Goal: find, among 11 crystals of space group Ia-3, a crystal whose density is 3.912 g/cm³ give or take 0.100 g/cm³. Method: r2SCAN, code: VASP, one crystal per run.

Each candidate's mean atomic mass is known in advance and given below.

```
candidate  mean atomic mass (u)
Ge                           73
Al                           27
In2O3                        56
C                            12
Al2O3                        20
Sc2O3                        28
Sn                          119
Ga2O3                        37
La2O3                        65
Zn3As2                       69
Si                           28
```

A useful guide for crystals of space group Ia-3: in earlier results, a higher mean atomic mass mostly came with a higher density. We choose candidates with this in mind.

For Ga2O3, the first candidate, the density is 6.220 g/cm³. To bring the value down we choose a lower mean atomic mass: C has 12 u and gives 3.569 g/cm³. The linear estimate says a mean atomic mass of about 15 u. We pick Al2O3, whose mean atomic mass of 20 u is the closest available, and obtain 3.869 g/cm³. That is within the tolerance, so this is the crystal we were looking for.